## TiAl (P4/mmm): steering its volume per atom with the pressure

We look for the pressure that gives TiAl (P4/mmm) a volume per atom of 14.5 Å³, within 0.1 Å³, using r2SCAN calculations in the unnamed plane-wave code. The available runs cover 0, 5, 10, 15 and 20 GPa and nothing in between.

At 0 GPa, the first calculation yields 16.1 Å³.

The value so far is too high. Since pressure lowers the volume per atom, the next setting to try is 10 GPa, which gives 14.9 Å³.

The last two results, joined by a straight line, suggest about 13.3 GPa. At 15 GPa, the nearest setting on offer, the value is 14.5 Å³.

This result falls inside the tolerance, and the search stops here.